### Finding the pressure that gives LiCrS2 (C2/m) the lattice parameter a we want

This example shows how to search for the pressure that brings the lattice parameter a of LiCrS2 (C2/m) to 5.73 Å, within 0.01 Å. Each run is a PBEsol calculation in GPAW 26.7.0. Only the following settings are available for the runs: 0, 1.5, 3 and 6 GPa.

At 0 GPa, the first run comes out at 5.83 Å. With the value currently too high, we can use the fact that pressure usually shortens the lattice parameters. This points us to 1.5 GPa, which gives 5.79 Å.

A straight line through the last two runs reaches the target at about 3.7 GPa. The nearest setting available is 3 GPa, which gives 5.75 Å. We moved in the right direction, but not by enough. The next run is further on, at 6 GPa, and gives 5.69 Å. The search stops here without a setting that works. For 3 GPa and 6 GPa, which sit side by side among the available settings, the results lie either side of 5.73 Å but both fall outside the tolerance. The better of the two is 3 GPa, at 5.75 Å. A straight line between them crosses the target at about 4.0 GPa.

To sum up, the following table gathers the runs described so far, listed in the order in which they were done.

```
pressure (GPa),a (Å)
0,5.83
1.5,5.79
3,5.75
6,5.69
```